Biaxial strain in the (10-10) plane needed for a target mean nearest-neighbour distance in Ga3In3As2N4 (P3m1)

At which biaxial strain in the (10-10) plane does the mean nearest-neighbour distance of Ga3In3As2N4 (P3m1) reach 2.184 Å, within 0.001 Å? Calculations with PBE in VASP 6.6.1 answer this. The data set covers -1, -0.5, 0, +0.5 and +1 % and no other settings.

At 0 %, the first run gives 2.195 Å. The value so far is too high. Since stretching a crystal usually moves its atoms apart, the next run uses -1 %. It gives 2.184 Å. This is close enough to 2.184 Å. The search is complete.